### Which of the crystals of space group R-3m that contain oxygen has the wanted minimum direct gap

Among 12 crystals of space group R-3m that contain oxygen, one with a minimum direct gap of 2.065 eV is wanted. Results within 0.100 eV count as a match. The minimum direct gap comes from r2SCAN+D3(BJ) calculations in VASP 6.6.1, done for one candidate after another.

The following table gives the mean atomic mass of each candidate, which is already known.

```
candidate	mean atomic mass (u)
KLaO2	52.50
GaAgO2	52.40
MgZnO2	30.42
AlAgO2	41.71
LiAlO2	16.48
Tl2O	141.59
KBiO2	70.02
Cs2O	93.94
ScHO2	19.49
RbLaO2	64.09
ZrO2	41.07
LaAgO2	69.69
```

The choice of candidate follows earlier results. For crystals of space group R-3m that contain oxygen, the minimum direct gap mostly falls as the mean atomic mass rises.

1. I started with ScHO2. The calculation gives 4.941 eV.
2. The last result is above the target. So I looked for a higher mean atomic mass. KBiO2 has a mean atomic mass of 70.02 u and gives 2.081 eV.

The result lies within the tolerance. This crystal is the answer, found after two runs.